The task: find, among 14 crystals that contain antimony, a crystal whose maximum zone-centre phonon frequency without LO shift is 397.99 cm⁻¹, within 10.00 cm⁻¹. Each candidate gets its own PBEsol calculation in SIESTA 5.4.2. From earlier calculations, each candidate has the following mean nearest-neighbour distance:

```json
[
  {"candidate": "In4Sb3N", "structure": "P-43m", "mean nearest-neighbour distance (Å)": 2.4814},
  {"candidate": "InBSb2", "structure": "P3m1", "mean nearest-neighbour distance (Å)": 2.4458},
  {"candidate": "AlGaSbAs", "structure": "Pmm2", "mean nearest-neighbour distance (Å)": 2.5406},
  {"candidate": "AlSb", "structure": "P4/mmm", "mean nearest-neighbour distance (Å)": 3.0690},
  {"candidate": "Ga2In2Sb3As", "structure": "Pm", "mean nearest-neighbour distance (Å)": 2.6191},
  {"candidate": "CsLi2Sb", "structure": "Heusler", "mean nearest-neighbour distance (Å)": 3.2890},
  {"candidate": "Ga2SbAs2P", "structure": "Cm", "mean nearest-neighbour distance (Å)": 2.4364},
  {"candidate": "BaSbCl", "structure": "Cc", "mean nearest-neighbour distance (Å)": 2.9286},
  {"candidate": "AlSb", "structure": "zinc blende", "mean nearest-neighbour distance (Å)": 2.6791},
  {"candidate": "PdSnSb2", "structure": "R3m", "mean nearest-neighbour distance (Å)": 2.6679},
  {"candidate": "AlSbP2", "structure": "R3m", "mean nearest-neighbour distance (Å)": 2.4339},
  {"candidate": "ZrRuSb", "structure": "half-Heusler", "mean nearest-neighbour distance (Å)": 2.7276},
  {"candidate": "VFeSb", "structure": "half-Heusler", "mean nearest-neighbour distance (Å)": 2.4875},
  {"candidate": "GaAlSb2", "structure": "P3m1", "mean nearest-neighbour distance (Å)": 2.6681}
]
```

Earlier results for crystals that contain antimony show that those with a larger mean nearest-neighbour distance mostly have a lower maximum zone-centre phonon frequency without LO shift. We use this to guide the choice.

1. Our first choice, PdSnSb2, yields 207.73 cm⁻¹.
2. Too low. A smaller mean nearest-neighbour distance should help, so we try AlSbP2 (2.4339 Å) and get 479.00 cm⁻¹.
3. The last two results, on a straight line, place the target at a mean nearest-neighbour distance near 2.5038 Å. VFeSb lies closest with 2.4875 Å and gives 287.55 cm⁻¹.
4. We fit a straight line to the last two results and read off a mean nearest-neighbour distance of about 2.4566 Å. Next is InBSb2, whose mean nearest-neighbour distance of 2.4458 Å is closest. It gives 508.19 cm⁻¹.
5. Since the value lies above the target, we move to a larger mean nearest-neighbour distance and take In4Sb3N, at 2.4814 Å. It yields 393.37 cm⁻¹.

The result lies within the tolerance of the target, which makes this the crystal we seek.